**Crystals that contain lithium: picking a crystal by its bulk modulus**

The search covers 10 crystals that contain lithium. The goal is a bulk modulus of 26.8 GPa within 4.0 GPa, calculated for each candidate in turn with PET-OMat-S in UPET.

For each candidate we already know the mean nearest-neighbour distance from previous calculations, as the table shows.

| candidate | structure | mean nearest-neighbour distance (Å) |
|---|---|---|
| Li2FeCoAs2 | P-4m2 | 2.4568 |
| LiFe6Si3Ge | R3m | 2.4070 |
| Li2ZrWO6 | R3 | 1.9741 |
| LiAgCl2 | P3m1 | 2.4414 |
| LiScS2 | R-3m | 2.6046 |
| Li4Mg3Bi | Im-3m | 2.9835 |
| Li4ZnIn2Co | R3m | 2.6851 |
| Li2InPd | F-43m | 2.7749 |
| Li2MnAlO4 | Pmn2_1 | 1.8329 |
| Li3NiC4 | Immm | 1.7387 |

Past results for crystals that contain lithium guide the search. In these crystals a larger mean nearest-neighbour distance mostly means a lower bulk modulus. The first candidate is Li4ZnIn2Co, and its bulk modulus comes out as 46.1 GPa. That is too high, so the next candidate has a larger mean nearest-neighbour distance: Li2InPd, with 2.7749 Å. It gives 56.7 GPa. Contrary to the rule, Li2InPd moves away from the target. So the mean nearest-neighbour distance is only part of the picture, and the search goes on. Since the value exceeds the target, Li4Mg3Bi comes next, with a larger mean nearest-neighbour distance of 2.9835 Å. It gives 28.4 GPa. The value is close enough to 26.8 GPa, so this crystal is the answer.